CsVF4 (P-62m): finding the right share of V replaced by Cr for a target formation energy

Task: tune the share of V replaced by Cr until CsVF4 (P-62m) has a formation energy of −2.8999 eV/atom, within 0.0080 eV/atom. All runs are PBEsol in the unnamed code. The available settings are limited to 0, 33.3, 66.7 and 100 %, and the answer must be sought among these.

The first run, at 33.3 %, gives −2.8514 eV/atom. Too high so far. To see which direction helps, a second run at 100 %: −2.7491 eV/atom. Going by a linear estimate, about 2 %. The nearest setting is 0 %, giving −2.9032 eV/atom. Close enough to −2.8999 eV/atom, so we're done.